**Pressure as a control on the density of ZrO2 (P4_2/nmc)**

We ask at which pressure the density of ZrO2 (P4_2/nmc) reaches 6.21 g/cm³, within 0.01 g/cm³, and answer this with calculations using PET-OMAD-S in UPET 0.3.1. Runs are available at 0, 1.5, 3 and 6 GPa and at no other settings.

Starting at 0 GPa, we find 6.15 g/cm³.

The current result is too low, and pressure raises the density. The next run therefore uses 1.5 GPa and yields 6.21 g/cm³. This meets the target of 6.21 g/cm³ within the tolerance, so no further runs are needed.